At what thickness of a film with (001) faces does AlHO2 (Pa-3) reach an ionisation energy of 6.931 eV, within 0.010 eV? Calculations with PBE in GPAW can answer that, as follows. For the structures themselves, a relaxation with PBEsol was done first, and these calculations start from it. Only the following settings can be run: 4.8, 7.1, 9.5 and 11.9 Å.

The first calculation is at 11.9 Å and yields 6.962 eV. The first run used a setting at one end of the range, and its value came out too high. That leaves only the settings on one side, so the next run uses 9.5 Å. It gives 6.933 eV. This result is close enough to 6.931 eV, and the search ends after two runs.